We sought the thickness of a film with (001) faces at which the maximum atomic spin moment of LaMnSi2 (Cmcm) reaches 2.809 μB, within 0.010 μB, using PBEsol calculations in VASP. Within this study, runs can be made at 4, 6, 8 and 10 Å and at no other setting.

A first calculation at 10 Å results in 2.762 μB.

6 Å was tried next, because the first run, made at the end of the range of settings, gave a value that was too low and left candidates on one side only. It gave 2.811 μB.

Since this result is within the tolerance, no further runs were needed. In total, the search took two runs.